We look for a crystal among 8 crystals of space group P-62m that contain silicon whose formation energy is -1.1002 eV/atom, to within 0.0200 eV/atom. Candidates are calculated one by one with PET-MAD-S 1.6 in UPET 0.3.1.

Earlier calculations give the mean nearest-neighbour distance for every candidate, as shown in the following table.

```
candidate   mean nearest-neighbour distance (Å)
Y3SiF5                                   2.3125
Pd2Si                                    2.4628
Ta3V7Si6                                 2.4871
ZrRuSi                                   2.5757
HfRhSi                                   2.5634
Zr3VRu3Si2                               2.5988
YAgSi                                    2.7867
Y3Ag3SiPb2                               2.8648
```

Earlier results for crystals of space group P-62m that contain silicon show that those with a larger mean nearest-neighbour distance mostly have a higher formation energy. This guides the choice of the next candidate.

The first candidate is Zr3VRu3Si2, whose formation energy comes out at -0.7681 eV/atom.

Since the result exceeds the target, the next choice is HfRhSi, whose mean nearest-neighbour distance of 2.5634 Å is smaller. It yields -1.1056 eV/atom.

The search therefore ends with this crystal.